The task: find the biaxial strain in the (001) plane at which Cd2TeSe (P-4m2) has a density of 5.50 g/cm³, within 0.01 g/cm³. We use PW91 in Quantum ESPRESSO for each run. The calculations can be done at -4.5, -3, -1.5 and 0 %. No other settings are available.

We start at 0 %. The result is 5.44 g/cm³.
With the value too low, we look to what we know: stretching a crystal usually lowers its density. This points to -3 %, which gives 5.57 g/cm³.
A straight line through the last two points meets the target at roughly -1.4 %. So we try -1.5 % next. The result is 5.50 g/cm³.
Target met: -1.5 % gives 5.50 g/cm³. In total we made three runs.